## A target transverse speed of sound among crystals of space group C2/m

We search 11 crystals of space group C2/m for a transverse speed of sound of 2.1 km/s, within 0.1 km/s, calculating one candidate at a time with MEAM in LAMMPS.

We begin from the mean nearest-neighbour distances obtained in earlier calculations, shown for each candidate in the table that follows.

```
candidate  mean nearest-neighbour distance (Å)
MnFe3Ni8                                  2.50
MnCo3                                     2.50
NiPd                                      2.59
FeCo3                                     2.48
MnFeNi2                                   2.53
Ni4Pt3                                    2.55
Cu6Pt                                     2.55
FeNi4                                     2.49
Co7Cu                                     2.49
Fe2Co2Ni                                  2.47
Co3Pd                                     2.52
```

Among crystals of space group C2/m, a larger mean nearest-neighbour distance has mostly gone together with a lower transverse speed of sound in earlier results. This trend, which we apply only within crystals of space group C2/m, guides our choice. We start with Co7Cu and obtain a transverse speed of sound of 3.0 km/s. That is too high, so the next candidate should have a larger mean nearest-neighbour distance: Ni4Pt3, with 2.55 Å, which gives 2.1 km/s. This crystal satisfies the target of 2.1 km/s, which ends the search.